This section traces a search for the share of Ag replaced by Pt at which the bulk modulus of Ag (fcc) equals 123.1 GPa, within 8.0 GPa, based on SevenNet-l3i5 calculations performed in SevenNet. It should be kept in mind that the calculations were restricted to 0, 25, 50, 75 and 100 %.

A first calculation at 0 % gives a value of 93.2 GPa. A value that is too low at the very end of the range leaves only one direction open. The search accordingly moves to 25 %, where the result is 124.2 GPa. The target is reached at 25 %, where the value is 124.2 GPa. An interpolation between the runs places the exact value of 123.1 GPa near 24.1 %.